**Selecting from crystals of four elements by density**

For 10 crystals of four elements, the question is which one has a density of 9.4 g/cm³, give or take 0.2 g/cm³. The density of each candidate is calculated in turn with PBE in VASP.

Below, each candidate is shown with its mean atomic mass, which is available in advance.

| candidate | structure | mean atomic mass (u) |
|---|---|---|
| ScAlIn2O6 | P-6m2 | 39.8 |
| Al2B4P5N | Cm | 22.2 |
| Sr2ZrHfO6 | Pmma | 54.1 |
| Al4NiRhRu2 | R-3m | 59.0 |
| ZnCdSn2O4 | Imm2 | 59.9 |
| Ba2ZrNbO6 | Fm-3m | 55.5 |
| ZnW6SiS6 | P-6 | 99.2 |
| Al3GaPN3 | P3m1 | 28.0 |
| Al5Ga3SbP7 | Cm | 42.7 |
| Ba6Bi2PN | P-3m1 | 128.7 |

The choice of candidates follows a pattern seen in earlier results for crystals of four elements: a higher mean atomic mass mostly comes with a higher density.

A first calculation for Al4NiRhRu2 yields a density of 7.5 g/cm³. Since the value is below the target, a candidate with a higher mean atomic mass is chosen: ZnW6SiS6, at 99.2 u. Its result is 9.3 g/cm³. With this result, the search has found its crystal.